Which biaxial strain in the (100) plane gives Mg3BN3 (P4/mmm) the density we want?

At which biaxial strain in the (100) plane does the density of Mg3BN3 (P4/mmm) reach 2.909 g/cm³, within 0.007 g/cm³? I answer this with LDA calculations in Quantum ESPRESSO 7.5. For this exercise, runs are possible at -0.75, 0, +0.75 and +1.5 % only.

Starting at +0.75 %, I obtain 2.852 g/cm³. The value so far is too low. Since stretching a crystal usually lowers its density, I know which side to search on, and I try 0 % next. It gives 2.889 g/cm³. A straight line through the last two runs reaches the target at about -0.41 %. The nearest setting available is -0.75 %, and it gives 2.926 g/cm³. The target of 2.909 g/cm³ falls between the results of the neighbouring settings -0.75 % and 0 %, and neither lies within the tolerance. So I end without a match and note -0.75 % as the closest, with 2.926 g/cm³. Drawing a straight line between the two results, I estimate about -0.41 %.